At what pressure does the mean nearest-neighbour distance of In2Ge2O7 (Fd-3m) come to 1.9536 Å, within 0.0006 Å? Calculations with PBEsol in VASP 6.6.1 will settle this. We should keep in mind that runs can only be made at the following settings: 0, 1.5, 3 and 4.5 GPa.

Starting at 1.5 GPa, we find 1.9490 Å.

The value so far is too low. Since pressure usually brings the atoms closer together, the next setting should lie on the side this indicates, and so we take 0 GPa, which gives 1.9533 Å.

This result is within the tolerance, so the search is finished.